The task is to find the biaxial strain in the (001) plane that gives TaIr3 (Cu3Au type) a density of 22.03 g/cm³, to within 0.03 g/cm³. The density is calculated with SCAN in VASP. Only the settings 0, +0.75, +1.5 and +2.25 % can be computed.

The first run, at +1.5 %, gives 21.62 g/cm³. The value so far is too low. It is known that stretching a crystal usually lowers its density. The next setting is therefore 0 %, on the side this points to. It gives 22.02 g/cm³. The tolerance is satisfied. The search therefore ends.